Effective hole mass of Si3SnO8 (Immm) as a function of share of Si replaced by Hf

At which share of Si replaced by Hf does the effective hole mass of Si3SnO8 (Immm) come to 1.62 mₑ, within 0.03 mₑ? The question is addressed by calculations with r2SCAN, carried out in the unnamed code. Runs can be carried out at 0, 33.3, 66.7 and 100 %, and at no other settings.

The search begins at 66.7 %, where the result is 1.73 mₑ.

With the result above the target and no direction yet known, a second run at 33.3 % is needed. It gives 1.63 mₑ.

Since the target of 1.62 mₑ is met within the tolerance, the search stops here.